# A search among point defects in crystals that contain oxygen for a given change in volume per atom

We searched among 12 point defects in crystals that contain oxygen for one with a change in volume per atom of 3.04 %, within 0.20 %, calculating the change in volume per atom with MACE-MPA-0 in MACE 0.3.16 for one candidate at a time. The candidates and their distance to the site's neighbours, taken from earlier calculations, are summarised in the following table.

```
candidate	crystal structure	defect	mean distance to neighbours (Å)
Zr3Hf3N4O6	Cm	16.7% V	2.113
HfTi3O8	Cm	N-doped, cell of 36 atoms	1.967
Bi2SeO2	I4/mmm	As-doped, cell of 45 atoms	1.992
ZnO	wurtzite	Sc-doped, cell of 36 atoms	2.003
SiGeO4	C2	Bi-doped, cell of 36 atoms	2.165
Ba2LiOsO6	Fm-3m	4.17% S	2.326
ReW2O9	Cmmm	Cl-doped, cell of 24 atoms	2.503
Ba3Nb2O8	R-3m	Ge-doped, cell of 26 atoms	1.789
ZnCd3O4	P-43m	Mg-doped, cell of 32 atoms	2.001
PbTiO3	P4mm	Ga-doped, cell of 30 atoms	1.921
BaAl5O9	P6_3/mmc	C-doped, cell of 30 atoms	1.966
MgO	rock salt	Be-doped, cell of 54 atoms	2.120
```

Among point defects in crystals that contain oxygen, earlier results indicate that a larger distance to the site's neighbours is mostly accompanied by a larger change in volume per atom. This relation was used to select the next candidate.

The first candidate, Ge-doped Ba3Nb2O8, gives a change in volume per atom of -2.95 %.

As the value lies below the target, the search continued with Ba2LiOsO6 with 4.17% S, which has a larger distance to the site's neighbours of 2.326 Å and gives 3.17 %.

The crystal thus meets the target of 3.04 % within the tolerance and is the one the search was aimed at.